Biaxial strain in the (001) plane needed for the target density of KBaZrNbO6 (F-43m)

At which biaxial strain in the (001) plane does the density of KBaZrNbO6 (F-43m) come to 5.728 g/cm³, within 0.010 g/cm³? We answer this with LDA calculations in SIESTA 5.4.2. The available settings are limited to -0.8, 0, +0.8 and +1.6 %.

At 0 %, the first run gives 5.658 g/cm³. It is known that stretching a crystal usually lowers its density. With the value too low, the next setting is -0.8 %, and it gives 5.731 g/cm³. This is close enough to the target, and the search ends after two runs.